# Screening crystals with the rock-salt structure for a specified lattice parameter a

The target is a lattice parameter a of 6.4117 Å, within 0.0700 Å, among 9 crystals with the rock-salt structure. Calculations with revPBE in Quantum ESPRESSO were done for one candidate at a time.

Below is a table of the candidates with their mean atomic mass, which is already known.

```
candidate  mean atomic mass (u)
CaTe                       83.8
CaS                        36.1
SrTe                      107.6
ZrN                        52.6
YBi                       148.9
CoSi                       43.5
ZrO                        53.6
ZrS                        61.6
NbC                        52.5
```

For crystals with the rock-salt structure, earlier results suggest that a higher mean atomic mass usually goes with a larger lattice parameter a. This trend helped to decide which candidate to try next. The calculation for ZrS, the first candidate, gives 5.2483 Å. The value is below the target, so the next candidate has a higher mean atomic mass. This is SrTe (107.6 u), which gives 6.7880 Å. The last two results give a linear estimate of about 96.4 u for the mean atomic mass. Among those left, CaTe comes nearest at 83.8 u, and its result is 6.4605 Å. As this falls within the tolerance, this crystal is the one sought, and no further crystals were examined.